### Pressure as a means of adjusting the lattice parameter c of CdS (wurtzite)

The aim was to find the pressure that brings the lattice parameter c of CdS (wurtzite) to 6.754 Å, within 0.010 Å. The calculations used PET-OMat-S in UPET 0.3.1. No setting other than 0, 2, 4 and 6 GPa is accessible to the calculations.

A first calculation at 6 GPa yielded 6.636 Å. So far the result is too low. It is known that pressure usually shortens the lattice parameters. The search therefore moves to 2 GPa. There the value is 6.754 Å. This lies within the tolerance of the target value. No further runs are needed.